We next determine the pressure that gives TaSbO5 (I4mm) a lattice parameter c of 7.9165 Å, within 0.0700 Å, through a series of PBE calculations in GPAW. Runs are available at 0, 5, 10 and 20 GPa and at no other settings.

At 0 GPa, the starting point, the result is 9.2963 Å. The value so far is too high. Since pressure usually shortens the lattice parameters, the next run moved to 10 GPa, which gave 8.6967 Å. The linear estimate based on the last two runs is about 23.0 GPa. Running at 20 GPa, the nearest setting on offer, gives 7.9585 Å. This is close enough to 7.9165 Å to satisfy the tolerance, and the search stops at this point.